Which of the crystals of space group Cm has the minimum optical phonon frequency we need

Among 12 crystals of space group Cm, the aim was to find one whose minimum optical phonon frequency is 36.2 cm⁻¹, give or take 3.0 cm⁻¹. Each candidate was calculated in turn with PBEsol, using VASP. Earlier calculations already give us the bulk modulus for every candidate, listed here:

| candidate | bulk modulus (GPa) |
|---|---|
| AlGaIn4N6 | 154 |
| Al2AsP | 79 |
| Cd2MoSiO7 | 97 |
| TaNbAs4 | 143 |
| In2SiGeO7 | 133 |
| Al2GaIn2As5 | 64 |
| Al2GaSb2As | 58 |
| Ag2HgSiTe3S | 34 |
| Al2GaIn2P5 | 78 |
| MgZn3Se4 | 59 |
| CaMg2ZnCd2Se6 | 47 |
| Al3Ga2As3P2 | 77 |

For crystals of space group Cm, previous results suggest that where the bulk modulus is higher, the minimum optical phonon frequency is mostly higher too. I let that guide the search.

First up was In2SiGeO7, at 104.1 cm⁻¹.

Since the result is above the target, I picked CaMg2ZnCd2Se6, whose bulk modulus is lower, at 47 GPa. It came out at 27.5 cm⁻¹.

Drawing a straight line through the two latest results gives about 57 GPa for the bulk modulus. Al2GaSb2As, at 58 GPa, is the nearest of the remaining crystals, and its result was 58.9 cm⁻¹.

No luck, I'm sorry to say. The search is done, and whilst the results and the guiding rule suggest a bulk modulus somewhere from 47 GPa to 58 GPa, there isn't an untried candidate within those bounds. Of everything tested, CaMg2ZnCd2Se6 came nearest, at 27.5 cm⁻¹.